Target for GaInAsP (P3m1): a volume per atom of 25.095 Å³, within 0.010 Å³. I change the share of Ga replaced by Al and calculate each setting with PBE in the unnamed code. For this, I am restricted to runs at 0, 33.3, 66.7 and 100 %.

Starting at 66.7 %, I get 24.927 Å³.

Too low. With a single point I cannot tell the direction, so I tried 100 % as well and got 24.856 Å³.

Wrong direction. Next is 33.3 %, on the other side, which gives 25.000 Å³.

Closer, but not there yet. Going further in the same direction, 0 % gives 25.101 Å³.

Close enough to 25.095 Å³. Search done.

Exactly 25.095 Å³ would come at about 2.0 %, interpolating between runs.